We looked for a crystal among 10 crystals of space group P4/mmm whose mean nearest-neighbour distance is 2.48 Å, within 0.02 Å, calculating one candidate at a time using SevenNet-0 in SevenNet. For each candidate the mean atomic mass is already known. It is listed here.

| candidate | mean atomic mass (u) |
|---|---|
| FeHgPt2 | 161.65 |
| Ca3MgO4 | 26.07 |
| Sr2ScNbO6 | 40.91 |
| Ta2NbCo9 | 82.10 |
| HfMoN2 | 75.61 |
| ZnCdSn2O4 | 59.90 |
| ZrNbPb2O6 | 69.45 |
| SnPb3Se4 | 132.02 |
| Zr2Hf2C | 110.29 |
| NbInGe2O6 | 44.90 |

The choice is guided by earlier results for crystals of space group P4/mmm. In these, crystals with a higher mean atomic mass mostly also have a larger mean nearest-neighbour distance. Starting with HfMoN2, the calculated mean nearest-neighbour distance is 2.22 Å. That is too low, so a crystal with a higher mean atomic mass comes next: Zr2Hf2C, with a mean atomic mass of 110.29 u. It gives 2.48 Å. That matches the target of 2.48 Å, and the search ends with this crystal.